Objective: the strain along [11-20] under uniaxial stress at which Al3Ga2P5 (R3m) has a volume per atom of 20.63 Å³, to within 0.02 Å³. Method: r2SCAN as implemented in VASP 6.6.1. Calculations are available only at the following settings: 0, +1.2, +2.4 and +3.6 %.

The first run, at 0 %, gives 20.39 Å³. The result so far is too low. Given that stretching a crystal usually gives it more volume, +1.2 % is chosen next and yields 20.51 Å³. From a straight line through the last two runs, the target lies at about +2.4 %. The run at +2.4 %, the closest available setting, gives 20.64 Å³. The target of 20.63 Å³ is thus reached within tolerance after three runs.